Among 12 crystals that contain phosphorus, we look for one with a band gap of 0.711 eV, within 0.070 eV, calculating each candidate separately with mBJ in VASP. Structural relaxation was done beforehand, with r2SCAN. The candidates and their known values of the mean atomic mass are given below.

```
candidate	mean atomic mass (u)
KCdP (P4/nmm)	60.8
In6SbAsP4 (Cm)	84.1
SrZn2P2 (P-3m1)	56.1
Y2Mg3P4 (P-43m)	41.6
AlP (wurtzite)	29.0
AlInAsP (Pm)	61.9
AgPN2 (I-42d)	41.7
CdSnAsP (Cc)	84.3
B3As2P (Imm2)	35.5
K4CdP2 (R-3m)	47.2
GaIn5As3P3 (Cm)	80.1
Al4PN3 (Pm)	22.6
```

Among crystals that contain phosphorus, a higher mean atomic mass mostly goes with a smaller band gap, according to earlier results. The search uses this to choose the next candidate.

The search begins with In6SbAsP4. Its band gap is 0.875 eV. Too high. A higher mean atomic mass should help, so CdSnAsP (84.3 u) comes next and yields 0.736 eV. This crystal is the one that was looked for, and the search ends here.